Using VASP at the PBE level, we search for the strain along [110] under uniaxial stress at which the mean nearest-neighbour distance of Sr3Ti2O7 (I4/mmm) equals 2.128 Å within 0.001 Å. Calculations could be carried out only at -2.4, -1.6, -0.8 and 0 %.

An initial calculation at -2.4 % yields 2.119 Å.

The current value is too low. As stretching a crystal usually moves its atoms apart, the appropriate next setting is -0.8 %, for which the calculation returned 2.125 Å.

The straight line through the preceding two runs meets the target at roughly 0.00 %. At the nearest available setting, 0 %, the result is 2.128 Å.

With this result inside the tolerance, the search is complete after three runs in total.